Searching crystals that contain manganese for a given formation energy

Which of 11 crystals that contain manganese has a formation energy of -1.720 eV/atom, within 0.090 eV/atom? I worked through them one at a time with PBE calculations in SIESTA 5.4.2. The mean atomic mass is already known for every candidate, as listed below.

<table>
<tr><th>candidate</th><th>structure</th><th>mean atomic mass (u)</th></tr>
<tr><td>Sr2MnFeO6</td><td>P4/mmm</td><td>38.20</td></tr>
<tr><td>MnFeNi3Pt3</td><td>P4mm</td><td>109.01</td></tr>
<tr><td>MnFeNi3Pd3</td><td>P4mm</td><td>75.77</td></tr>
<tr><td>MnO2</td><td>Fd-3m</td><td>28.98</td></tr>
<tr><td>TiMnO3</td><td>R3c</td><td>30.16</td></tr>
<tr><td>Mn3CrO8</td><td>C2/m</td><td>28.73</td></tr>
<tr><td>MnPd3</td><td>I4/mmm</td><td>93.55</td></tr>
<tr><td>MnCdS2</td><td>R-3m</td><td>57.87</td></tr>
<tr><td>MnFeO3</td><td>R3c</td><td>31.76</td></tr>
<tr><td>Mn2CoCuSb2</td><td>R3m</td><td>79.31</td></tr>
<tr><td>MnFe3CoPt3</td><td>P-4m2</td><td>108.33</td></tr>
</table>

Among crystals that contain manganese, a higher mean atomic mass has mostly gone with a higher formation energy in earlier results. I relied on that when picking candidates. I started with MnFe3CoPt3, which gives -0.185 eV/atom. Since the value is too high, the next choice is MnCdS2, whose mean atomic mass is lower at 57.87 u. The result is -0.669 eV/atom. With the value too high, the next candidate is Mn3CrO8, with a lower mean atomic mass (28.73 u). It yields -1.812 eV/atom. The straight line through the last two points hits the target around a mean atomic mass of 31.08 u. MnFeO3 is closest among the rest, with 31.76 u, and gives -1.491 eV/atom. This is too high, so a crystal with a lower mean atomic mass is next: MnO2, with 28.98 u. It gives -1.673 eV/atom. So this is the crystal I was looking for.